Which of 10 crystals with the zinc-blende structure has a maximum zone-centre phonon frequency without LO shift of 281 cm⁻¹, within 10 cm⁻¹? We calculate the maximum zone-centre phonon frequency without LO shift for one candidate at a time, using PBE in Quantum ESPRESSO.

Earlier calculations give the mean nearest-neighbour distance for each candidate. They are listed in the table below.

<table>
<tr><th>candidate</th><th>mean nearest-neighbour distance (Å)</th></tr>
<tr><td>GaP</td><td>2.38</td></tr>
<tr><td>GaN</td><td>1.97</td></tr>
<tr><td>InN</td><td>2.19</td></tr>
<tr><td>InP</td><td>2.58</td></tr>
<tr><td>GeSn</td><td>2.69</td></tr>
<tr><td>TlCl</td><td>3.12</td></tr>
<tr><td>InSb</td><td>2.87</td></tr>
<tr><td>NbC</td><td>2.09</td></tr>
<tr><td>InAs</td><td>2.68</td></tr>
<tr><td>BeTe</td><td>2.45</td></tr>
</table>

The choice was guided by earlier results for crystals with the zinc-blende structure. In that group, those with a larger mean nearest-neighbour distance mostly have a lower maximum zone-centre phonon frequency without LO shift.

The search begins with InN. Its maximum zone-centre phonon frequency without LO shift is 436 cm⁻¹. The value is too high, so the next crystal needs a larger mean nearest-neighbour distance. We try InP (2.58 Å) and get 284 cm⁻¹. That matches the target of 281 cm⁻¹ within the tolerance. The search ends with this crystal.